# Selection of crystals of three elements by minimum direct gap

Which of 11 crystals of three elements has a minimum direct gap of 0.88 eV, within 0.09 eV? The minimum direct gap is calculated for one candidate at a time with r2SCAN+rVV10 in VASP 6.6.1.

The table lists the volume per atom of each candidate as obtained in earlier calculations.

<table>
<tr><th>candidate</th><th>volume per atom (Å³)</th></tr>
<tr><td>AlBP2 (P-6m2)</td><td>21.36</td></tr>
<tr><td>CrHg2O4 (C2/c)</td><td>16.06</td></tr>
<tr><td>GaAlP2 (P-4m2)</td><td>20.25</td></tr>
<tr><td>WSnO5 (I4mm)</td><td>18.54</td></tr>
<tr><td>Ge5Sn3Se8 (P1)</td><td>25.10</td></tr>
<tr><td>Sb2TeSe2 (R3m)</td><td>29.01</td></tr>
<tr><td>GeSnC2 (P-6m2)</td><td>17.13</td></tr>
<tr><td>NbFeBi (half-Heusler)</td><td>18.28</td></tr>
<tr><td>Ge2OF2 (C2/m)</td><td>15.47</td></tr>
<tr><td>PbSnS2 (Amm2)</td><td>24.82</td></tr>
<tr><td>GeSb2S4 (R3m)</td><td>23.25</td></tr>
</table>

Earlier results for crystals of three elements show that those with a larger volume per atom mostly have a smaller minimum direct gap, which guides the choice of candidates. AlBP2 is taken first and gives 1.22 eV. The value is too high. PbSnS2 is calculated next, because its volume per atom of 24.82 Å³ is larger. The result is 1.12 eV. Too high, so the search turns to a larger volume per atom, choosing Ge5Sn3Se8 (25.10 Å³), which gives 1.07 eV. To lower the result, Sb2TeSe2, with a larger volume per atom of 29.01 Å³, is calculated next: 0.52 eV. The results so far and the search rule place the sought crystal at a volume per atom between 25.10 Å³ and 29.01 Å³, but none of the remaining candidates falls in this range. The closest result, 1.07 eV, was obtained for Ge5Sn3Se8.